We seek, among 14 crystals that contain tin, a crystal whose maximum zone-centre phonon frequency without LO shift is 350 cm⁻¹ to within 20 cm⁻¹. Each candidate is calculated in turn using PBEsol in the unnamed plane-wave code.

Earlier calculations give the following values of volume per atom for the candidates.

\begin{tabular}{lrr}
\hline
candidate & structure & volume per atom (Å³) \\
\hline
GeSn2Pb5 & P3m1 & 37.11 \\
Sn6Te2Se3S & P3m1 & 27.31 \\
Ge2SnO3 & I4/mmm & 17.00 \\
MgCdSn2P4 & I-4 & 24.93 \\
Ti3Sn & Cu3Au type & 17.39 \\
Be4SnSe4S & Imm2 & 19.14 \\
LiAgAuSn & F-43m & 17.54 \\
Mg2SnO4 & Imma & 11.61 \\
Cu2AgSn & Amm2 & 15.41 \\
Ce3SnO8 & C2/m & 12.66 \\
LiScAuSn & F-43m & 18.10 \\
AgAu2Sn3 & R-3c & 22.51 \\
Si4GeSnN8 & Pm & 11.69 \\
TiMo2SnS8 & C2/m & 19.54 \\
\hline
\end{tabular}

In earlier results for crystals that contain tin, crystals with a larger volume per atom mostly have a lower maximum zone-centre phonon frequency without LO shift. This rule, which applies to crystals that contain tin, directs the search. We begin with GeSn2Pb5 and obtain 168 cm⁻¹. The result is below target, so a smaller volume per atom is called for. Sn6Te2Se3S has 27.31 Å³ and comes out at 195 cm⁻¹. This is too low, so a crystal with a smaller volume per atom is tried next: AgAu2Sn3, whose volume per atom is 22.51 Å³. It gives 182 cm⁻¹. The rule of thumb fails for AgAu2Sn3: its result is further from the target. The volume per atom does not account for everything, so the search goes on. Since the value falls short, we look for a smaller volume per atom. LiScAuSn has 18.10 Å³, and its result is 340 cm⁻¹. The result meets the target of 350 cm⁻¹, so this is the crystal that was looked for.